## Finding the pressure that gives AsI3 (R-3) its wanted lattice parameter c

For AsI3 (R-3), we search for the pressure that brings the lattice parameter c to 19.277 Å, within 0.060 Å. Each run uses rev-vdW-DF2 in VASP 6.6.1. The available runs use 0, 1, 2 and 4 GPa, and nothing lies in between.

We start at 0 GPa and obtain 20.110 Å.

So far the value is too high. We know that pressure usually shortens the lattice parameters. This points to 2 GPa as the next setting, and it yields 19.282 Å.

The result falls within the tolerance, which completes the search.